**A screen of films that contain titanium for a chosen electron affinity**

Among 11 films that contain titanium, one with an electron affinity of 1.39 eV, within 0.20 eV, was searched for by calculating candidates one by one with r2SCAN+rVV10 in the unnamed plane-wave code.

Below, the candidates are listed together with their band gap, taken from earlier calculations.

| candidate | crystal structure | film | band gap (eV) |
|---|---|---|---|
| MgTiO3(0001) | R-3 | 4.6 Å | 3.932 |
| ZrTi3O8(100) | Cmmm | 9.9 Å | 1.917 |
| ZrTiO4(100) | Pmma | 9.7 Å | 2.627 |
| TiGeO4(100) | Cmmm | 9.6 Å | 1.536 |
| TiO2(001) | I4_1/amd | 12.0 Å | 1.760 |
| TiNiGe(110) | half-Heusler | 7.9 Å | 0.174 |
| Cs2TiBr3Cl3(11-20) | R3m | 3.7 Å | 2.261 |
| Ti3Pb2O8(110) | C2/m | 16.0 Å | 2.289 |
| KLaTiO4(100) | P4/nmm | 7.6 Å | 3.390 |
| KLaTi2O6(100) | I-42m | 5.5 Å | 3.498 |
| HfTiO4(100) | C2/m | 15.4 Å | 2.622 |

For films that contain titanium, earlier results indicate that the electron affinity is mostly smaller where the band gap is larger. This served as a guide in the search.

For TiGeO4(100), the first candidate, the calculated electron affinity is 6.27 eV. Next, MgTiO3(0001) was chosen for its larger band gap of 3.932 eV, since the previous value was too high. It yields 1.26 eV. No other candidates were needed, because this crystal meets the target of 1.39 eV within the tolerance.